Here the biaxial strain in the (010) plane is varied until the volume per atom of Ag3Sb (Pmmn) lies within 0.020 Å³ of 20.050 Å³. Every run uses CHGNet 0.3.0 and the program the chgnet package. The settings at which a run can be made are -1, 0, +1 and +2 %, and none besides.

A first calculation at 0 % yields 19.911 Å³. Our value is too low at this stage. Since stretching a crystal usually gives it more volume, the next setting to try is +2 %, and it gives 20.150 Å³. A straight line through the last two runs reaches the target at about +1.2 %. The nearest available setting is +1 %, which gives 20.045 Å³. We are within the tolerance, so the search is complete.